# A target ionisation energy among films that contain sulfur

Calculations with HSE06@PBE in GPAW are used to find which of 8 films that contain sulfur has an ionisation energy of 7.991 eV. Candidates are taken one by one, and a deviation of up to 0.050 eV is accepted. The structures come from an earlier relaxation with PBEsol.

Earlier calculations give the band gap for each candidate, as listed below.

| candidate | crystal structure | film | band gap (eV) |
|---|---|---|---|
| Al2CS(11-20) | R3m | 6.9 Å | 1.98 |
| Na4Li2S3(111) | – | 11 Å, Li at the surface | 3.72 |
| Cd2SeS(11-20) | P3m1 | 8.4 Å | 2.57 |
| Al2GaInS6(010) | Cm | 7.4 Å | 1.75 |
| Ge4TeSeS2(010) | Cm | 9.9 Å | 1.11 |
| Si2SO3(0001) | – | 7 Å, S at the surface | 4.20 |
| GaInS3(010) | Cc | 10.0 Å | 1.46 |
| Pb2P2S7(001) | C2 | 14.6 Å | 2.56 |

The search relies on a trend seen in earlier results for films that contain sulfur. Those with a larger band gap mostly have a higher ionisation energy. The first candidate is Cd2SeS(11-20). Its ionisation energy comes out as 6.576 eV. Too low. The search moves to a larger band gap and takes Si2SO3(0001) (4.20 eV). Its result is 7.978 eV. That matches the target of 7.991 eV, so this is the crystal sought. The search stops here.